This search concerns 8 potassium vacancies, of which one with a defect formation energy within 0.100 eV of 2.683 eV is to be found. Each candidate is evaluated separately in Quantum ESPRESSO with PBEsol.

The maximum shift of a host atom of each candidate is known from earlier calculations and is listed below.

```
candidate	crystal structure	defect	max. shift of a host atom (Å)
KI	rock salt	K vacancy, cell of 31 atoms	0.07
K4NaCl5	C2/m	K vacancy (site 2 of 2), cell of 29 atoms	0.19
KNbO3	Amm2	K vacancy, cell of 29 atoms	0.04
KHF2	I4/mcm	K vacancy, cell of 31 atoms	0.25
K2GeF6	P-3m1	K vacancy, cell of 26 atoms	0.20
K2WCl6	Fm-3m	K vacancy, cell of 35 atoms	0.03
K4PtGeF12	P-3m1	K vacancy (site 2 of 2), cell of 35 atoms	0.21
K2PdCl4	P4/mmm	K vacancy, +0.75% biaxial strain in the (001) plane, cell of 27 atoms	0.17
```

For potassium vacancies, earlier results indicate that the defect formation energy is mostly higher where the maximum shift of a host atom is larger. The candidates are chosen on this basis.

1. The K vacancy in KI was calculated first and yielded 4.293 eV.
2. As the last result is too high, the K vacancy in K2WCl6, with a smaller maximum shift of a host atom (0.03 Å), was calculated next and gave 2.621 eV.

With this result inside the tolerance, the search among the crystals was concluded after two runs.